## Pressure required for a target minimum optical phonon frequency in CoGe (P2_13)

For CoGe (P2_13), the pressure that gives a minimum optical phonon frequency of 145 cm⁻¹ within 1 cm⁻¹ is determined with PET-MAD-S 1.6, using UPET. Calculations can be carried out at 0, 2, 4, 6 and 8 GPa and at no other settings.

A value of 152 cm⁻¹ results from the initial run at 8 GPa.

4 GPa was chosen next and gave 145 cm⁻¹. It was selected because the first run, made at an extreme setting, gave a value that was too high, which leaves only the settings on one side. The tolerance is met, and the search is concluded after two runs.